Calculations with PET-MAD-S 1.6+D3(BJ) in UPET 0.3.1 are used to determine the share of Si replaced by Ge at which SiC (P6_3mc) reaches a lattice parameter c of 10.569 Å, allowing a deviation of 0.030 Å. Calculations are available only at 0, 25, 50, 75 and 100 %, so the answer can be given only in terms of these settings.

The first run, at 0 %, gives 10.043 Å.

With the first run at one end of the range producing a value that was too low, only settings lying on one side were left to examine. Of these, 25 % came next, and the result was 10.175 Å.

A straight line through the last two runs reaches the target at about 100 %. The nearest available setting is 100 %, which gives 10.548 Å.

This falls within the tolerance around the target of 10.569 Å, so the search closes after three runs.